At which biaxial strain in the (001) plane does the volume per atom of Al2In4As3P3 (Pmm2) reach 24.18 Å³, within 0.04 Å³? Calculations with PBEsol in VASP answer this. Runs can be performed at -3, -2, -1 and 0 % and at no other setting.

First run: 0 %, with 24.91 Å³. The value so far is too high. Since stretching a crystal usually gives it more volume, the next setting is -1 %, which gives 24.69 Å³. The last two runs, joined by a straight line, reach the target at about -3.3 %. The run at -3 %, the nearest setting, yields 24.20 Å³. The result is within the tolerance, so the search stops here, after three runs.